### Maximum zone-centre phonon frequency without LO shift of crystals of three elements: search for a target value

The aim was to find which of 12 crystals of three elements had a maximum zone-centre phonon frequency without LO shift of 748.9 cm⁻¹, within 20.0 cm⁻¹. The maximum zone-centre phonon frequency without LO shift was calculated for one candidate at a time with PBEsol in GPAW 26.7.0. Each candidate's volume per atom, known from previous calculations, is shown in the table below.

<table>
<tr><th>candidate</th><th>structure</th><th>volume per atom (Å³)</th></tr>
<tr><td>NiRu2Mo</td><td>P-6m2</td><td>13.2</td></tr>
<tr><td>AlInAs2</td><td>P3m1</td><td>25.4</td></tr>
<tr><td>TaSi3Ge4</td><td>P-43m</td><td>22.6</td></tr>
<tr><td>GaBAs2</td><td>R3m</td><td>18.2</td></tr>
<tr><td>FeSiAs</td><td>half-Heusler</td><td>13.9</td></tr>
<tr><td>TiGeC2</td><td>P6_3mc</td><td>12.5</td></tr>
<tr><td>CrPbO4</td><td>Cmmm</td><td>11.7</td></tr>
<tr><td>Al4AsP3</td><td>P-43m</td><td>21.1</td></tr>
<tr><td>SrGeS3</td><td>cubic perovskite</td><td>21.5</td></tr>
<tr><td>ScInO3</td><td>P3m1</td><td>11.6</td></tr>
<tr><td>Mg2SbCl</td><td>R3m</td><td>25.1</td></tr>
<tr><td>MgGeN2</td><td>R3m</td><td>12.0</td></tr>
</table>

The choice was guided by earlier results for crystals of three elements, in which a larger volume per atom mostly went with a lower maximum zone-centre phonon frequency without LO shift.

For TaSi3Ge4, the first candidate, the maximum zone-centre phonon frequency without LO shift came out as 358.3 cm⁻¹. The result was too low. Next came TiGeC2, with a smaller volume per atom of 12.5 Å³, which gave 754.2 cm⁻¹. This one fell within the tolerance and was taken as the result of the search for 748.9 cm⁻¹.